The task: find which of 9 films that contain iron reaches a surface energy of 1.670 J/m², within 0.040 J/m², calculating one candidate at a time with CHGNet 0.3.0 in the chgnet package.

Known values of mean nearest-neighbour distance from earlier calculations:

| candidate | crystal structure | film | mean nearest-neighbour distance (Å) |
|---|---|---|---|
| MnFeCoNi(110) | P4mm | 8.2 Å | 2.3881 |
| FeB(010) | Pnma | 5.9 Å | 1.9001 |
| FeSb2(001) | Pnnm | 6.2 Å | 2.4783 |
| FeTe(10-10) | NiAs type | 7.1 Å | 2.5564 |
| Fe3CoB2(110) | Fmm2 | 7.2 Å | 2.0103 |
| FeRu(110) | CsCl type | 6.3 Å | 2.5012 |
| FeCoPt(11-20) | P3m1 | 6.6 Å | 2.4522 |
| Fe2Si(10-10) | P-3m1 | 13.6 Å | 2.3396 |
| FeCo2Si(110) | Heusler | 7.8 Å | 2.3666 |

In earlier results for films that contain iron, mean nearest-neighbour distance and surface energy mostly move in opposite directions, a larger mean nearest-neighbour distance coming with lower values of surface energy. The next candidate is chosen accordingly. The first result, for FeSb2(001), is 0.505 J/m². That is too low, so a crystal with a smaller mean nearest-neighbour distance comes next: FeB(010), with 1.9001 Å. It gives 1.685 J/m². Being close enough to 1.670 J/m², this crystal ends the search.